Finding the biaxial strain in the (110) plane that gives NbRh3 (Cu3Au type) a target Fermi velocity

We determine the biaxial strain in the (110) plane at which NbRh3 (Cu3Au type) has a Fermi velocity of 5.11 ×10⁵ m/s. The tolerance is 0.03 ×10⁵ m/s. Calculations use r2SCAN as implemented in the unnamed plane-wave code. Calculations are available only at -3, -1.5, 0, +1.5 and +3 %.

At 0 %, the first calculation yields 5.49 ×10⁵ m/s. The first value is too high. To learn which way to move, we run at -3 %. This gives 5.63 ×10⁵ m/s. The step moved the value away from the target. A run at +1.5 %, on the opposite side, returns 5.33 ×10⁵ m/s. A linear estimate places the target near +4.8 %. The closest available setting is +3 %. The run gives 5.11 ×10⁵ m/s. The target, 5.11 ×10⁵ m/s, is thus met within the tolerance. In total the search took four runs.